Using VASP with optB88-vdW, a series of runs for ZrHf3O8 (P-4m2) was made to locate the biaxial strain in the (001) plane that gives a minimum direct gap of 4.44 eV to within 0.02 eV. Structural relaxation had been carried out separately with PBE, prior to the calculations reported here. Only the settings -3, -2, -1 and 0 % were accessible in the calculations.

Starting at 0 %, the calculation yields 4.34 eV. At the outermost setting the value already fell short of the target, which leaves settings on one side only. Of these, -1 % is run next, with a result of 4.41 eV. The last step went in the right direction but not far enough, so the next run is at -3 %, which gives 4.56 eV. As -3 % and -1 % give results on either side of the target, the search continues at -2 %, which lies between them. The value there is 4.49 eV. Although 4.44 eV falls between the results for the neighbouring settings -2 % and -1 %, neither comes within the tolerance. Of the two, -1 % is closer, giving 4.41 eV. Interpolating linearly between them places the target at about -1.4 %.